Search log for Y2C (R-3m): which pressure gives a basal-plane Drude plasma energy of 3.058 eV, with a tolerance of 0.010 eV? Each point is a PBEsol calculation in VASP. Available settings for the runs: 0, 1.5, 3, 4.5 and 6 GPa, and no others.

Run 1, at 0 GPa, comes out at 2.951 eV. With the starting run at the edge of the range and its value too low, all remaining candidates lie on one side. Result for 1.5 GPa: 3.031 eV. Going further in the same direction, to 3 GPa, gives 3.060 eV, since the last step did not go far enough. This meets the tolerance. Search finished. An exact 3.058 eV would lie at roughly 2.90 GPa, by interpolation between the runs.